Searching crystals of two elements for a target shear modulus

The question here is which of 11 crystals of two elements has a shear modulus of 80.59 GPa, to within 4.00 GPa. We calculate the shear modulus for one candidate at a time with RPBE in GPAW.

The table below lists the mean nearest-neighbour distance for each candidate, taken from earlier calculations.

```
candidate,mean nearest-neighbour distance (Å)
GeO2 (rutile),1.9110
ScN (rock salt),2.2692
HfRu (CsCl type),2.8296
ScGa (CsCl type),2.9373
AlP (rock salt),2.5518
InAs (rock salt),2.8975
SiSn (zinc blende),2.6481
GaP (Pa-3),2.3702
TaC (zinc blende),2.1031
GaP (R-3m),2.3380
GaP (rock salt),2.6061
```

Previous results for crystals of two elements point to a trend: a larger mean nearest-neighbour distance mostly comes with a lower shear modulus. The search follows this trend.

We start with InAs, which gives 24.84 GPa.

This is below the target, so we move to a crystal with a smaller mean nearest-neighbour distance, namely GaP (Pa-3) (2.3702 Å), which gives 50.02 GPa.

Since the value is too low, a crystal with a smaller mean nearest-neighbour distance comes next. That is TaC, at 2.1031 Å, and it yields 79.58 GPa.

That makes this the crystal we were after, and the search is complete.